## Searching point defects in crystals that contain tin for a wanted maximum gap near the Fermi level

The task is to pick, from 11 point defects in crystals that contain tin, one with a maximum gap near the Fermi level of 1.51 eV, allowing 0.06 eV either way. The maximum gap near the Fermi level of each candidate is calculated with PBEsol in VASP, one at a time.

For each candidate, the distance to the site's neighbours is known from previous calculations. These values are collected here.

\begin{tabular}{lrrr}
\hline
candidate & crystal structure & defect & mean distance to neighbours (Å) \\
\hline
Si2Ge3Sn & Cm & 25\% Al & 2.495 \\
Zn2GeSnO6 & R3 & Ga-doped, cell of 40 atoms & 1.992 \\
SiGeSnN4 & Cm & Sb-doped, cell of 28 atoms & 2.102 \\
SnO2 & P4\_2/mnm & B-doped, cell of 24 atoms & 2.091 \\
SnSiO4 & C222\_1 & Bi-doped, cell of 24 atoms & 2.117 \\
Sn3Se2S4 & – & 16.7\% P, sheet & 2.610 \\
Si3SnO8 & Cmmm & As-doped, cell of 48 atoms & 2.216 \\
SiSn & P3m1 & 8.33\% Al & 2.631 \\
ZnSnP2 & I-42d & Nb-doped, cell of 32 atoms & 2.411 \\
Si2GeSnO8 & Cmm2 & 6.25\% H & 1.987 \\
BaSnO3 & cubic perovskite & 25\% Fe & 1.982 \\
\hline
\end{tabular}

A useful guide here comes from earlier results for point defects in crystals that contain tin. In these, a larger distance to the site's neighbours is mostly found together with a smaller maximum gap near the Fermi level, and we chose candidates accordingly.

The first candidate is Bi-doped SnSiO4, and its maximum gap near the Fermi level comes out as 1.79 eV. Since we are above the target, we look for a larger distance to the site's neighbours. For As-doped Si3SnO8 it is 2.216 Å, and the result is 1.48 eV. We can stop here, since As-doped Si3SnO8, at 1.48 eV, is close enough to 1.51 eV. The search took two runs.